**The mean nearest-neighbour distance of Al2GaAsP2 (P3m1) as a function of the biaxial strain in the (0001) plane**

The aim of this part is to find the biaxial strain in the (0001) plane at which the mean nearest-neighbour distance of Al2GaAsP2 (P3m1) reaches 2.393 Å, to within 0.001 Å, using PBEsol calculations in ABINIT 10.8.3. Only the settings 0, +1, +2 and +3 % were available for the runs.

The search begins at 0 %, where the result is 2.382 Å.

Physics gives a clear hint here: stretching a crystal usually moves its atoms apart. With the value too low, the next setting to try was +1 %, and it produced 2.388 Å.

From a linear estimate based on the last two runs, the target should be reached at about +1.8 %. Running at the nearest available setting, +2 %, gives 2.393 Å.

Since this result lies within the tolerance, the search was complete after three runs.